## A target Debye temperature among crystals of four elements

Goal: among 16 crystals of four elements, find one whose Debye temperature is 419.1 K within 10.0 K. Method: MACE-MPA-0 calculations in MACE, one candidate after another.

The following table gives the mean nearest-neighbour distance of the candidates, taken from earlier calculations.

| candidate | structure | mean nearest-neighbour distance (Å) |
|---|---|---|
| Li4MgCdO4 | C2/m | 1.998 |
| Zn2AlInO5 | P6_3/mmc | 1.976 |
| SrCaMg2O8 | P-1 | 1.752 |
| LiGaPb2O6 | P-31m | 2.087 |
| YAlGaN3 | Cm | 1.979 |
| AlGa3Sb2As2 | Amm2 | 2.552 |
| Al3InSb3As | R3m | 2.608 |
| Ta4Fe4BiSb3 | P-43m | 2.557 |
| InCu2BiO4 | P2/m | 1.949 |
| B6AsP2N3 | P31m | 1.707 |
| Ba2TiRuO6 | C2/m | 2.152 |
| PdPtBiSb | P3m1 | 2.784 |
| Zr2Ta5NbSi4 | Cmm2 | 2.646 |
| HfTi2V2N5 | R3m | 2.112 |
| Co2Ni2SiGe3 | Pm | 2.335 |
| LaFePtSi2 | I-4m2 | 2.567 |

Earlier results for crystals of four elements show that those with a larger mean nearest-neighbour distance mostly have a lower Debye temperature. This rule guides the choice of the next candidate. Starting with Ta4Fe4BiSb3, we obtain 298.2 K. To raise the result, we choose a smaller mean nearest-neighbour distance. The candidate Co2Ni2SiGe3 (2.335 Å) gives 418.9 K. The value is within the tolerance. This crystal is therefore the one sought, and the search ends after two runs.